At which share of Sc replaced by Y does the shear modulus of Sc2InN3 (Pmmm) come to 103.41 GPa, within 1.00 GPa? We answer this with MACE-MPA-0 calculations in MACE 0.3.16. Calculations are only available at the following settings: 25, 50, 75 and 100 %.

Our first run is at 50 % and gives 116.72 GPa. This is above the target, and one point is not enough to show which way to move. A second run at 75 % gives 103.15 GPa. That is within the tolerance, so the search stops here.